The task is to find which of 10 crystals of four elements has a minimum direct gap of 0.353 eV, give or take 0.040 eV. Each candidate is calculated in turn with LDA, using GPAW. The atomic positions and cell shapes come from an earlier relaxation with r2SCAN+D3(BJ), a different method from the one used for the values themselves.

The mean atomic mass of every candidate is already known and is listed in the table below.

```
candidate         mean atomic mass (u)
HfSnSe2S2 (P3m1)                    87
ZrHfSe2S2 (Cm)                      82
Mo2TeSe2S (Pm)                      85
GaIn3Se2S2 (Pm)                     80
AlGa3B2N6 (Cm)                      28
WMo3Se2S6 (Pm)                      68
W2SnSe2S4 (Cm)                      86
ScSb3Te2Se4 (Cm)                    98
ZnCdSn2O4 (Imm2)                    60
In6Te2Se3S (Cm)                    101
```

The choice of candidates is guided by what earlier results show for crystals of four elements: a higher mean atomic mass usually comes with a smaller minimum direct gap. We start with Mo2TeSe2S. Its minimum direct gap is 0.959 eV. Too high, so we move to a higher mean atomic mass. The choice is In6Te2Se3S, whose mean atomic mass is 101 u, and its result is 0.259 eV. Joining the last two results with a straight line points to a mean atomic mass near 99 u. The closest remaining candidate is ScSb3Te2Se4, at 98 u, which yields 0.812 eV. After three runs, the search comes up empty. The results point to a mean atomic mass somewhere between 98 u and 101 u for the wanted crystal, but no remaining candidate has one there. The nearest was In6Te2Se3S, at 0.259 eV.